I search for the biaxial strain in the (001) plane at which the volume per atom of HfVSiGe (Pmm2) comes to 16.556 Å³, accepting a deviation of 0.030 Å³. Each run is a PBE calculation in SIESTA. The settings available to me are 0, +1.2, +2.4 and +3.6 %, and nothing in between.

The first run, at +2.4 %, gives 16.793 Å³. 0 % is the next setting I try, because the value is too high and stretching a crystal usually gives it more volume. It yields 16.416 Å³. I draw a straight line through the last two results. It meets the target near +0.9 %, so I run at +1.2 %, the closest setting, and get 16.573 Å³. I am now within the tolerance of the target and stop after three runs.